## S (P3_121): biaxial strain in the (11-20) plane required for a target mean nearest-neighbour distance

The task is to find the biaxial strain in the (11-20) plane that brings the mean nearest-neighbour distance of S (P3_121) to 2.0802 Å, within 0.0006 Å, with PBE+D3(BJ) calculations in VASP. Calculations are available only at 0, +0.8, +1.6 and +2.4 %.

Starting at 0 %, the result is 2.0770 Å.

The value so far is too low. Since stretching a crystal usually moves its atoms apart, the next setting is +1.6 %, which gives 2.0844 Å.

A straight line through the last two runs reaches the target at about +0.69 %. The nearest available setting, +0.8 %, gives 2.0806 Å.

This falls within the tolerance, which concludes the search.